# Finding the share of In replaced by Al that gives In3AsP2 (Cm) a chosen lattice parameter b

We want to find the share of In replaced by Al at which In3AsP2 (Cm) has a lattice parameter b of 3.993 Å, give or take 0.010 Å. To get there we run PBE+D3 calculations in CP2K. Keep in mind that runs are possible only at 0, 33.3, 66.7, 83.3 and 100 %, and at no other setting.

At 66.7 %, our first calculation comes out at 4.023 Å. The value is above the target, and one point doesn't show us the direction. A second run at 33.3 % gives 4.128 Å.

Putting a straight line through the last two results puts the target at roughly 76 %. The closest setting is 83.3 %, and there we get 3.974 Å. So the search ends without a setting that works. The results for 66.7 % and 83.3 % sit on either side of 3.993 Å, and each is outside the tolerance. Of the two, 83.3 % comes closest, with 3.974 Å. Drawing a straight line between them, we would reach the target at roughly 77 %.

Here are all the runs described above, in the order they were made.

```
share replaced (%)  b (Å)
66.7                4.023
33.3                4.128
83.3                3.974
```